**Finding the share of Se replaced by S at which WMoSe4 (single layer) reaches a target lattice parameter b**

We search for the share of Se replaced by S at which the lattice parameter b of WMoSe4 (single layer) equals 5.57 Å within 0.01 Å, using r2SCAN in GPAW. Runs can only be done at 0, 37.5, 62.5, 75 and 100 %. Nothing in between is available.

The first run, at 37.5 %, gives 5.66 Å.

The value is above the target. To find the direction, a second run is made at 75 %, giving 5.57 Å.

That is close enough to the target of 5.57 Å, so the search stops here after two runs.